The following question is considered: which of 13 single layers has a net spin moment per atom of 1.1 μB, within 0.1 μB? The net spin moment per atom is obtained with r2SCAN in VASP, one candidate after another. The crystal structures had been relaxed beforehand with PBEsol. For each candidate, the density of states near the Fermi level has already been calculated. The values are given below.

| candidate | DOS within 0.2 eV of the Fermi level (states/eV per atom) |
|---|---|
| MnFeP2O6 | 0.482 |
| Mo3Se2S4 | 0.219 |
| MnFeP2Se6 | 0.477 |
| HfTiMoS6 | 0.287 |
| CrTe2 | 0.393 |
| TaCrTe4 | 0.219 |
| Mn2FeO6 | 0.589 |
| MnFeP2S6 | 0.415 |
| VMoTeS3 | 0.333 |
| FeBr2 | 0.763 |
| VCl3 | 0.576 |
| Cd2FeO6 | 0.404 |
| VW2Se2S4 | 0.213 |

Earlier results for single layers show that those with a higher density of states near the Fermi level mostly have a larger net spin moment per atom. This is used to guide the choice of candidates.

The calculation is first performed for HfTiMoS6, yielding a net spin moment per atom of 0.2 μB. The value is too low. The next candidate is therefore Mn2FeO6, whose density of states near the Fermi level is higher, at 0.589 states/eV per atom, and for which 1.1 μB is obtained. For Mn2FeO6, a value of 1.1 μB is found, which lies within the tolerance, and the search ends after two runs.